### Finding a crystal with a given longitudinal speed of sound among crystals of space group P-6m2

For 11 crystals of space group P-6m2, the aim was to find one with a longitudinal speed of sound of 5.51 km/s, within 0.08 km/s. The longitudinal speed of sound was obtained one candidate at a time, with LDA in GPAW.

Listed below is the volume per atom of each candidate, taken from earlier calculations.

| candidate | volume per atom (Å³) |
|---|---|
| NaNbSeS | 18.1 |
| Y4AsPS3 | 23.4 |
| BaPdAs | 24.7 |
| CaScGeH | 18.1 |
| CaLiAs | 20.2 |
| BaNaAs | 29.1 |
| BaScGeH | 21.2 |
| Al3Rh | 14.9 |
| Ba2AgAuBi2 | 30.8 |
| SrScGeH | 19.5 |
| BaLiAs | 25.5 |

Among crystals of space group P-6m2, earlier results indicate that the longitudinal speed of sound is mostly lower where the volume per atom is larger. This served as a guide in the search.

The first candidate taken was Ba2AgAuBi2, and its longitudinal speed of sound came out as 3.04 km/s. Too low a result was obtained, and the next candidate, CaScGeH, was picked for its smaller volume per atom of 18.1 Å³. Its result is 5.28 km/s. Too low, so the search moved to a smaller volume per atom, choosing Al3Rh at 14.9 Å³. It gave 5.52 km/s. This agrees with the target of 5.51 km/s within the tolerance, and the search was concluded with this crystal. In total, three runs were made.